Using the share of Cl replaced by Br to bring the entropy at 298 K of SrHCl (P4/nmm) to a chosen value

What we set out to find was the share of Cl replaced by Br that brought the entropy at 298 K of SrHCl (P4/nmm) to 27.1 J/(K·mol of atoms) within 0.2 J/(K·mol of atoms), using PET-OMAD-S calculations in UPET. Only the settings 0, 25, 50, 75 and 100 % are admissible for the calculations.

The first run, at 50 %, gave 28.4 J/(K·mol of atoms). Since the result was too high and one run said nothing about the direction, the next run went at 100 %. It came out at 30.1 J/(K·mol of atoms). Since the last step made things worse, we switched to the other side with a run at 25 % and got 27.1 J/(K·mol of atoms). So we had hit the target within the tolerance and stopped.

For reference, this is every run we made, listed in the order we made them.

| share replaced (%) | entropy at 298 K (J/(K·mol of atoms)) |
|---|---|
| 50 | 28.4 |
| 100 | 30.1 |
| 25 | 27.1 |